Among 15 crystals that contain scandium I want to find one with a quasiparticle mass enhancement of 2.701, within 0.060. The quasiparticle mass enhancement is computed with PBEsol+DMFT in w2dynamics 1.1.5 on the bands of Quantum ESPRESSO 7.5 for one candidate after another. Before these calculations, the structures had been relaxed with another method, namely r2SCAN. The calculations assume a paramagnet at 600 K.

The table below lists the maximum lasting d-shell moment of every candidate, taken from earlier calculations.

```
candidate             max. lasting moment of a d shell (μB)
ScCo (CsCl type)                                        0.2
ScFeCo (Imma)                                           1.3
Sc2Al4FeGe2 (I4/mmm)                                    0.2
Sc3Al3Ga2Ni (P-62m)                                     0.0
Sc2Ga4FeGe2 (I4/mmm)                                    0.2
ScNbC2 (R-3m)                                           0.1
ScNiO3 (R-3c)                                           0.6
Sc2TiN3 (P-3m1)                                         0.1
Sc7Ti (P-6m2)                                           0.5
ScTiN2 (R-3m)                                           0.1
ScRuGe (P-62m)                                          0.1
ScRhGe (P-62m)                                          0.0
ScTi5 (P-62m)                                           0.2
ScVN2 (R-3m)                                            0.5
ScTi (Pmma)                                             0.3
```

Within crystals that contain scandium, earlier results point to a trend: the maximum lasting d-shell moment and the quasiparticle mass enhancement mostly increase together. I choose the next candidate with this in mind. I start with Sc3Al3Ga2Ni, whose quasiparticle mass enhancement comes out at 1.023. That is too low, so I turn to a crystal with a larger maximum lasting d-shell moment: ScNiO3, at 0.6 μB. It gives 2.712. This is near enough to 2.701, and I take this crystal as the one sought.